Using r2SCAN in VASP 6.6.1, we look for the strain along [001] under uniaxial stress that brings the minimum direct gap of LiF (rock salt) to 10.276 eV, within 0.007 eV. The set of allowed settings is limited to 0, +0.5, +1 and +1.5 %.

As a starting point, we take 0 %. The result is 10.331 eV. The first run was made at an extreme setting, and the result was above the target. This leaves settings on one side only. We therefore try +1 % next and obtain 10.261 eV. Between 0 % and +1 %, the value passes the target. So the next run is at +0.5 %, and it yields 10.296 eV. No available setting meets the tolerance. The neighbouring settings +0.5 % and +1 % give results on either side of 10.276 eV, and of these +1 % comes closest with 10.261 eV. Interpolating linearly between them, the target would be reached at about +0.79 %.